Searching among crystals of space group P6/mmm for a crystal with a chosen linear thermal expansion coefficient at 300 K

Calculations at the PET-OMAD-S level in UPET are used here to find, one by one, which of 15 crystals of space group P6/mmm has a linear thermal expansion coefficient at 300 K of 22 ×10⁻⁶/K, within 1 ×10⁻⁶/K.

Earlier calculations already provide shear modulus for all candidates, summarised in this table.

| candidate | shear modulus (GPa) |
|---|---|
| LuCo3B2 | 116.5 |
| Mg3TiB8 | 150.4 |
| YZn5 | 50.1 |
| HfAl3B8 | 116.9 |
| AlB2 | 104.8 |
| LuYCo6B4 | 112.9 |
| YZr3B8 | 193.9 |
| SrGa2 | 27.1 |
| VB2 | 234.1 |
| HfTi3B8 | 232.6 |
| LaZn5 | 38.7 |
| Hf3TiB8 | 213.2 |
| CaPt5 | 85.1 |
| HfNb3B8 | 192.4 |
| ZrB2 | 201.2 |

For crystals of space group P6/mmm, earlier results indicate that linear thermal expansion coefficient at 300 K mostly falls where shear modulus is higher. The search uses this to pick candidates. The first candidate is CaPt5, with a linear thermal expansion coefficient at 300 K of 8 ×10⁻⁶/K. The value lies below the target. A candidate with a lower shear modulus is needed. SrGa2, at 27.1 GPa, gives 25 ×10⁻⁶/K. Joining the last two results by a straight line gives a shear modulus of about 37.3 GPa. LaZn5, with 38.7 GPa, is nearest among those left and yields 22 ×10⁻⁶/K. That matches 22 ×10⁻⁶/K closely enough, so the search stops after three runs.